**Share of Al replaced by Ga as a means of fixing the lattice parameter a of Al2AsP (Pmn2_1)**

The question is at which share of Al replaced by Ga the lattice parameter a of Al2AsP (Pmn2_1) comes to 3.9374 Å to within 0.0008 Å. It is answered by calculations with PBEsol in the unnamed code. Only the settings 0, 25, 50, 75 and 100 % are available for the calculations.

An initial run at 0 % returns 3.9400 Å. The first run used an end setting of the range and its result was too high, so only settings on one side remain. The next is 50 %, which gives 3.9334 Å. Drawing a straight line through the two latest results puts the target near 20 %, so the next run is at 25 %. It gives 3.9379 Å. The result agrees with the target of 3.9374 Å to within the tolerance, so the search is complete after three runs.